Task: find the biaxial strain in the (10-10) plane at which the mean nearest-neighbour distance of MgTe (wurtzite) reaches 2.819 Å, within 0.002 Å. Each run calculates the mean nearest-neighbour distance with PBE in GPAW. Calculations can be run at -3, -1.5, 0, +1.5 and +3 % and at no other settings.

At +3 %, the first calculation gives 2.823 Å. So far the value is too high. Given that stretching a crystal usually moves its atoms apart, +1.5 % is run next and produces 2.819 Å. The result lies within the tolerance of the target, and the search stops after two runs.